Calculations with w2dynamics at the PBEsol+DMFT level are employed to determine the pressure at which the Sommerfeld coefficient of VTe2 (P6_3mc) equals 4.560 mJ/(K²·mol of atoms) within 0.030 mJ/(K²·mol of atoms). Before these calculations, all structures were relaxed using rev-vdW-DF2. DMFT describes the paramagnet at 600 K. Because runs can be performed only at 0, 0.5, 1 and 2 GPa, the discussion that follows is confined to these settings.

Starting at 1 GPa, one obtains 4.883 mJ/(K²·mol of atoms). Being too high, the value calls for a second run to find the direction, and at 0.5 GPa this yields 5.082 mJ/(K²·mol of atoms). A straight line through the last two runs reaches the target at about 1.81 GPa, and the nearest available setting, 2 GPa, gives 4.549 mJ/(K²·mol of atoms). The result is therefore close enough to the target, and the search concluded after three runs.

For reference, the table below lists every run discussed so far, arranged in the sequence in which it was performed.

| pressure (GPa) | Sommerfeld coefficient γ (mJ/(K²·mol of atoms)) |
|---|---|
| 1 | 4.883 |
| 0.5 | 5.082 |
| 2 | 4.549 |